## A search among crystals that contain indium for a given effective hole mass

The question is which of 10 crystals that contain indium has an effective hole mass of 1.634 mₑ, within 0.050 mₑ. The effective hole mass is calculated with PBE in FLEUR, one candidate at a time. The geometries come from an earlier relaxation with PBEsol.

The table below lists the band gap of every candidate, taken from earlier calculations.

| candidate | band gap (eV) |
|---|---|
| Li2AlInSe4 (I-4) | 2.3 |
| GaInO3 (P6_3/mmc) | 1.6 |
| InBN2 (P-4m2) | 0.8 |
| Y2Al3In3N8 (R-3m) | 1.5 |
| NaSrIn3P4 (P-43m) | 0.4 |
| LiInO2 (I4_1/amd) | 2.0 |
| AlInCu2O4 (P2/m) | 1.1 |
| Sc2AlInO6 (R3) | 3.9 |
| ScInBN3 (P3m1) | 1.2 |
| Cs2AlInBr2Cl4 (I4/mmm) | 2.3 |

In crystals that contain indium, as earlier results show, the effective hole mass mostly rises with the band gap, being larger where the band gap is larger, and the choice follows this. For Li2AlInSe4, the first candidate, the effective hole mass comes out as 0.543 mₑ. Since the result is too low, Sc2AlInO6 is taken next, with its larger band gap of 3.9 eV. It gives 1.660 mₑ. This is the crystal in question, and no further candidates need be examined.